# How the pressure sets the minimum direct gap of Na3SbSe4 (I-43m)

We want to find the pressure at which the minimum direct gap of Na3SbSe4 (I-43m) reaches 1.899 eV, within 0.020 eV. To answer this, we run G0W0@PBE calculations in VASP. All structures had first been relaxed with PBEsol, and the calculations were then done on those structures. Only the following settings can be computed: 0, 1.5, 3, 4.5 and 6 GPa.

At 0 GPa, the first calculation yields 2.037 eV.

Too high at the first, end-of-range setting. That leaves settings on one side only. The next, 1.5 GPa, gives 1.906 eV. With this, the target of 1.899 eV is met within the tolerance, and we stop.